Determination of the biaxial strain in the (001) plane at which AlGa2As3 (Imm2) attains a prescribed volume per atom

Runs at different values of the biaxial strain in the (001) plane were performed with GFN1-xTB in tblite 0.8.0 in order to bring the volume per atom of AlGa2As3 (Imm2) to 23.834 Å³, within 0.040 Å³. The set of settings for which runs are possible is limited to 0, +1.5, +3 and +4.5 %.

The first calculation, at 0 %, gives 23.204 Å³. The last value was found to be too low. This points to the side of +1.5 %, because stretching a crystal usually gives it more volume, and a value of 23.528 Å³ was obtained with that setting. A straight line through the last two results reaches the target at about +2.9 %. The nearest available setting, +3 %, gives 23.820 Å³. Since the deviation from 23.834 Å³ is within the tolerance, this setting was accepted and the search was terminated after three runs.